Calculations with PBE in SIESTA determine the thickness of a film with (110) faces that brings the electron affinity of Mg3ZnO4 (P4/mmm) to 1.940 eV within 0.009 eV. Geometries come from a relaxation with PBEsol. Runs are possible only at 4.2, 6.3, 8.5 and 10.6 Å.

The first run, at 6.3 Å, gives 1.992 eV.

The result is too high, but a single run does not give the direction. At 8.5 Å: 1.937 eV. That matches 1.940 eV within tolerance, and the search stops here, after two runs.